## Adjusting biaxial strain in the (001) plane in TiWO4 (I-4m2) until the in-plane stress matches the target

Goal: an in-plane stress of 6.01 GPa for TiWO4 (I-4m2), within 1.00 GPa, by tuning the biaxial strain in the (001) plane. Calculations: PBE in the unnamed plane-wave code. The settings open to me are -2, -1, +1 and +2 %, and nothing else.

Run 1 at -2 %: -15.25 GPa. Result is too low. From physics, more stretching needs more tensile stress. Next I ran -1 %, and it gave -7.15 GPa.

The linear estimate from the last two runs is about +0.6 %. I used +1 %, the closest setting, and got 6.13 GPa. That matches 6.01 GPa within tolerance. Done.